At which strain along [1-100] under uniaxial stress does the density of Ga3InSe2S2 (P3m1) reach 4.743 g/cm³, within 0.007 g/cm³? Calculations with PBE+D3(BJ) in GPAW should answer this. Calculations can be done at -3, -1.5, 0, +1.5 and +3 % and at no other setting.

At 0 %, the result is 4.669 g/cm³.

The value so far is too low. Since stretching a crystal usually lowers its density, the next setting to try is -3 %. It gives 4.745 g/cm³. That matches 4.743 g/cm³ within the tolerance, so no more runs are needed.